### Matching a wanted density across crystals of space group Pmn2_1

Which of 12 crystals of space group Pmn2_1 has a density of 10.19 g/cm³, within 0.20 g/cm³? We calculate the density for one candidate at a time, with SevenNet-l3i5 in SevenNet 0.13.0. The mean atomic mass of every candidate is already known. The table lists it.

\begin{tabular}{lr}
\hline
candidate & mean atomic mass (u) \\
\hline
GaAlAs2 & 62 \\
CoSbS & 71 \\
NiPtSiGe & 89 \\
SiGeO4 & 27 \\
Zn2GaAgS4 & 55 \\
TiSiO4 & 23 \\
TiCO4 & 21 \\
Ni2SiGe & 55 \\
SrSn2PbO6 & 63 \\
InCuAgSn & 101 \\
TiGeO4 & 31 \\
NiIrSiGe & 88 \\
\hline
\end{tabular}

Earlier results for crystals of space group Pmn2_1 show that those with a higher mean atomic mass mostly have a higher density. We use this to guide the choice.

Candidate one is TiGeO4. The calculation gives 4.99 g/cm³. The value falls short. We choose NiPtSiGe, whose mean atomic mass of 89 u is higher. The calculation yields 10.05 g/cm³. So this crystal is the one we want. The search ends.